**Searching crystals that contain cadmium for a target longitudinal speed of sound**

The search covers 13 crystals that contain cadmium. The goal is a longitudinal speed of sound of 4.90 km/s within 0.10 km/s, calculated for each candidate in turn with SevenNet-0 in SevenNet.

Previous calculations supply the volume per atom of all candidates, listed below.

| candidate | structure | volume per atom (Å³) |
|---|---|---|
| CdPb5Se6 | C2/m | 28.951 |
| Ti2ZnCdO6 | R3 | 11.445 |
| Cd4SiSnO8 | C2/m | 13.527 |
| MnCdS2 | I-42d | 23.949 |
| CdCuW2O8 | P2 | 12.585 |
| Cd2TeSe | P-4m2 | 33.063 |
| Cd2GeSnO6 | R3 | 12.706 |
| Mg3CdO4 | P3m1 | 13.381 |
| MgIn2Cd2SiO8 | Cm | 13.153 |
| CaZn6CdS8 | P-42m | 22.201 |
| AlGaCdS4 | P2 | 23.512 |
| Be4CdS5 | I-4m2 | 16.381 |
| Zn2Cd2SeS3 | R3m | 23.998 |

Among crystals that contain cadmium, those with a larger volume per atom mostly have a lower longitudinal speed of sound in earlier results, and this guides our choice.

MgIn2Cd2SiO8 comes first, with a longitudinal speed of sound of 5.54 km/s. The value is too high. Next is Be4CdS5, whose volume per atom of 16.381 Å³ is larger, and the result is 6.25 km/s. The rule of thumb fails for Be4CdS5, whose result lies further from the target. Other factors besides the volume per atom matter, and the search continues. Since the value exceeds the target, MnCdS2 comes next, with a larger volume per atom of 23.949 Å³. It gives 4.30 km/s. From a linear estimate, the target sits at a volume per atom of about 21.620 Å³. CaZn6CdS8, with 22.201 Å³, is the nearest candidate left and gives 4.92 km/s. That matches the target of 4.90 km/s, and the search ends after four runs.